The mean nearest-neighbour distance of 13 crystals of three elements is calculated one candidate at a time, with optB88-vdW in VASP, until one comes within 0.0400 Å of 3.0286 Å. The following table gives the known mean atomic mass of every candidate.

```
candidate  structure  mean atomic mass (u)
NbV2C           Cmcm                 51.70
ZrNb2C3        P-3m1                 52.18
Y6Al2N         Fm-3m                 66.82
LiPN2          I-42d                 16.48
TiNbMo2      Heusler                 83.17
Pb2SeS        P4/mmm                131.36
SiGeO4           I-4                 27.45
AgNO2           Imm2                 38.47
YAlO3       P6_3/mmc                 32.78
ZnBeS2        Pmc2_1                 34.63
Hg4TeSe3       P-43m                145.86
Li6GaCu        P-6m2                 21.86
NiIrSi2         Pmm2                 76.77
```

Among crystals of three elements, earlier calculations indicate that those with a higher mean atomic mass generally also have a larger mean nearest-neighbour distance, and the selection was made on this basis.

For the first candidate, NiIrSi2, the mean nearest-neighbour distance comes out as 2.3765 Å. To raise the result, a candidate with a higher mean atomic mass is selected: Pb2SeS (131.36 u), giving 3.0502 Å. Its value lies within the tolerance, and it is thus the crystal sought.